It is to be found which of 9 crystals of space group P3m1 reaches a Young's modulus of 171 GPa to within 4 GPa. For this, r2SCAN calculations in VASP are run on one candidate at a time.

Below, the candidates are listed together with their volume per atom, known from earlier calculations.

```
candidate  volume per atom (Å³)
Si2Pb                    25.819
HfWC                     13.976
MgTiN2                   10.904
Al3As2P                  22.048
Ga2SbAs                  25.805
Cd4TeS3                  27.704
Al6SbAs5                 23.913
Pb3TeSeS                 30.175
AlIn3N4                  14.301
```

In choosing candidates, use is made of earlier results for crystals of space group P3m1, in which a lower Young's modulus was mostly found where the volume per atom was larger.

1. A first calculation was made for Cd4TeS3, giving 44 GPa.
2. The value is too low. The search moves to a smaller volume per atom. For AlIn3N4, with 14.301 Å³, the result is 170 GPa.

Since this crystal meets the target, it is taken as the result of the search, which required two runs.